# Picking one of the crystals of 5 elements by its band gap

The target is a band gap of 1.7 eV, with a tolerance of 0.1 eV. There are 11 crystals of 5 elements to choose from. We calculate them one at a time, with PBEsol in SIESTA. Keep in mind how the structures were prepared. They were relaxed earlier with PBE. Before starting, look at the mean atomic mass. The table gives it for all candidates.

```
candidate             mean atomic mass (u)
LiTaAlBiO6 (P4mm)                    51.98
Ta4NbVC2N4 (P3m1)                    78.97
LiGaInCuO4 (P3m1)                    39.88
Mn2Cd2AsPI2 (P3m1)                   86.80
Cs2NaLiSiO4 (P1)                     43.09
Zn4Cd4TeSe3S4 (Pm)                   75.24
La2Al2Au6SiSn (C2/m)                138.37
AlGa3In4As2P6 (Pm)                   64.44
ZrHfSi2SeS (P4mm)                    72.82
SrLiLaHf3O9 (P3m1)                   60.86
ZrHf2Si4SnO16 (Immm)                 38.97
```

Earlier results for crystals of 5 elements show a trend. Those with a higher mean atomic mass mostly have a smaller band gap. We use this to guide our choice. The search starts at Mn2Cd2AsPI2. There the band gap is 0.0 eV. The target is higher than this. We move to a crystal with a lower mean atomic mass. That is LiTaAlBiO6, at 51.98 u. The result is 1.7 eV. So this crystal matches the target of 1.7 eV. We can stop the search now.